### Screening of crystals that contain ruthenium for a prescribed volume per atom

This search determines which of 13 crystals that contain ruthenium reaches a volume per atom of 17.5 Å³ within 0.5 Å³. The volume per atom is obtained with PBE in CP2K 2026.2, for one candidate per run.

Candidates and their known mean atomic mass:

| candidate | structure | mean atomic mass (u) |
|---|---|---|
| RuWGe2 | Heusler | 107.54 |
| AlRu2Mo | Heusler | 81.27 |
| Tl2Ru | I4_1/amd | 169.94 |
| Ir3Ru2Si10 | I4/mmm | 70.64 |
| LiZn2Ru | Heusler | 59.69 |
| Ta3RuC2 | P6_3/mmc | 111.32 |
| TiRuO3 | R3c | 39.39 |
| Lu2Ru2SiGe | Pmn2_1 | 108.80 |
| Ti4Ru2C3N3 | Pm | 39.31 |
| TiRu2Mo | P4/mmm | 86.49 |
| BaRuO3 | P6_3/mmc | 57.28 |
| LaYRu4Sb4 | C2/m | 111.91 |
| CeRu2Si2 | I4/mmm | 79.69 |

Among crystals that contain ruthenium, a higher mean atomic mass has mostly gone with a larger volume per atom in earlier results. The next candidate is chosen on this basis.

Candidate 1: RuWGe2. Calculated volume per atom: 14.9 Å³. To raise the result, LaYRu4Sb4 is chosen, whose mean atomic mass is higher (111.91 u). Its value is 22.2 Å³. Since the value exceeds the target, the search moves to a lower mean atomic mass. Lu2Ru2SiGe, at 108.80 u, gives 17.8 Å³. This crystal meets the criterion, which concludes the search.